Which of 13 crystals that contain silicon has a formation energy of -0.4202 eV/atom, within 0.1000 eV/atom? We calculate the formation energy one candidate at a time with MACE-MPA-0 in MACE. The candidates and their mean nearest-neighbour distance, as found in earlier calculations, are these:

```
candidate      structure  mean nearest-neighbour distance (Å)
Hf2NbSiC4           P3m1                                2.052
HfSiO4            P2_1/c                                1.834
WMoSi2Ge2         P4/mmm                                2.639
Co2PdSi6           P-3m1                                2.312
BaCaAl4Si2Pb2       P3m1                                2.708
HfTiSi8C10            Cm                                1.918
Co2NiRuSi8          Pmmm                                2.339
Cs2Li2SiO4           P-1                                2.027
CoNiIr2Si4            Pm                                2.351
AlSi2O6             C222                                1.634
SiGeO4             P-6m2                                1.645
CoAgSi2           Pmn2_1                                2.336
VSiGe               F222                                2.527
```

Earlier results for crystals that contain silicon point to a trend. A larger mean nearest-neighbour distance mostly comes with a higher formation energy, so we pick candidates accordingly.

1. The first candidate is CoAgSi2, with a formation energy of 0.0241 eV/atom.
2. That result is too high, so a crystal with a smaller mean nearest-neighbour distance comes next: Co2PdSi6, whose mean nearest-neighbour distance is 2.312 Å. It gives -0.3888 eV/atom.

The value is within the tolerance, so the search ends with this crystal after two runs.